Using PET-OMat-S in UPET, I searched for the pressure at which the lattice parameter a of ScAuGe (P6_3mc) equals 4.3369 Å, within a tolerance of 0.0050 Å. Runs are possible only at the following settings: 0, 2.5, 5 and 10 GPa.

The starting point was 0 GPa, where the result was 4.3666 Å. It is known that pressure usually shortens the lattice parameters. As the value was too high, the next run used 5 GPa, and the result was 4.3150 Å.

Drawing a straight line through the last two results, one arrives at about 2.9 GPa. The closest setting available is 2.5 GPa, and it gave 4.3393 Å. With this result the target is met within the tolerance, after three runs.